# Selecting from crystals of three elements by volume per atom

Which of 12 crystals of three elements has a volume per atom of 31.22 Å³, within 0.70 Å³? The volume per atom is calculated with PBEsol in the unnamed code, one candidate at a time. Each candidate comes with a known mean atomic mass:

<table>
<tr><th>candidate</th><th>structure</th><th>mean atomic mass (u)</th></tr>
<tr><td>ScGaO3</td><td>P6_3/mmc</td><td>32.5</td></tr>
<tr><td>Ga2BP3</td><td>Imm2</td><td>40.5</td></tr>
<tr><td>YAuSn</td><td>P6_3mc</td><td>134.9</td></tr>
<tr><td>In2PN</td><td>P3m1</td><td>68.7</td></tr>
<tr><td>HfNbMo2</td><td>P2/m</td><td>115.8</td></tr>
<tr><td>Ti3TaSi8</td><td>C222</td><td>45.8</td></tr>
<tr><td>Si3Ge3Sn2</td><td>Cm</td><td>67.4</td></tr>
<tr><td>LiBiS3</td><td>R-3c</td><td>62.4</td></tr>
<tr><td>ZnPb6Te7</td><td>R-3m</td><td>157.3</td></tr>
<tr><td>CsTlO</td><td>C2/m</td><td>117.8</td></tr>
<tr><td>CdSnTe2</td><td>R-3m</td><td>121.6</td></tr>
<tr><td>In2TeS2</td><td>I4_1md</td><td>84.3</td></tr>
</table>

Earlier results for crystals of three elements show that those with a higher mean atomic mass mostly have a larger volume per atom, and this guides the choice.

Calculated first, In2PN gives a volume per atom of 20.12 Å³.

That lies below the target. Choosing a higher mean atomic mass leads to YAuSn, at 134.9 u, which gives 22.80 Å³.

That is too low, so a crystal with a higher mean atomic mass comes next: ZnPb6Te7, with 157.3 u. It gives 31.75 Å³.

This crystal is the one that was looked for, so the search ends here.